For Zr3Hf2C5 (R-3m), we search for the strain along [1-100] under uniaxial stress at which the volume per atom equals 12.51 Å³ within 0.01 Å³. All runs use PET-OMAD-S in UPET 0.3.1. Runs are possible at -1.5, -1, -0.5 and 0 %, and at no other setting.

We start at -1.5 % and obtain 12.44 Å³. The current result is too low. We use the fact that stretching a crystal usually gives it more volume and choose -1 % as the next setting. This run gives 12.47 Å³.

The last two runs, joined by a straight line, reach the target near -0.33 %. The run at -0.5 %, the nearest setting, returns 12.50 Å³. That is close enough to the target 12.51 Å³, and the search ends. It takes three runs in total.